Finding the biaxial strain in the (0001) plane that gives Mg3CdTeS3 (P3m1) a chosen band gap

The aim is to find the biaxial strain in the (0001) plane for which Mg3CdTeS3 (P3m1) has a band gap of 1.549 eV, with a tolerance of 0.010 eV. Each run is a calculation with r2SCAN in GPAW. Keep in mind that runs exist for -1, 0, +1 and +2 % only.

The first run, at 0 %, gives 1.481 eV. That is too low, and one run alone does not show which way to go, so a second run is made at +2 %. It gives 1.612 eV. Drawing a straight line through the last two results, we expect the target at about +1.0 %. The run at +1 %, the nearest setting we can use, gives 1.549 eV. This meets the target within the tolerance. In total the search took three runs.

Here are all the runs from this section, in the order they were made.

```
strain (%)  band gap (eV)
0                   1.481
2                   1.612
1                   1.549
```